**Adjusting strain along [010] under uniaxial stress to reach a set uniaxial stress for TiTa2NbC4 (P2/m)**

Task: find the strain along [010] under uniaxial stress at which the uniaxial stress of TiTa2NbC4 (P2/m) reaches 4.0 GPa, within 0.8 GPa. Calculations use PBE in VASP. No settings other than -1.6, -0.8, +0.8 and +1.6 % can be run.

The first run, at +1.6 %, gives 7.7 GPa. The result so far is too high, and more stretching needs more tensile stress. On that basis the search continues with +0.8 %, which returns 4.0 GPa. The search ends here, since the result is close enough to the target. Total: two runs.